# Ga4In4Se7S (P3m1): biaxial strain in the (0001) plane required for a target band gap

For Ga4In4Se7S (P3m1), the aim is a band gap of 0.661 eV, within 0.030 eV, by adjusting the biaxial strain in the (0001) plane. Each run is calculated with PBE+D3(BJ) in GPAW. Calculations are available only at -1.5, -0.75, 0, +0.75 and +1.5 %.

The initial run at -1.5 % yields 0.740 eV.

The first run, at the extreme end of the available settings, gives a value above the target, so only the settings on one side remain. The next is -0.75 %, which gives 0.607 eV. The target of 0.661 eV lies between the results for the neighbouring settings -1.5 % and -0.75 %, yet neither comes within the tolerance. The closer is -0.75 %, with 0.607 eV, and a straight line between the two results reaches the target at about -1.05 %.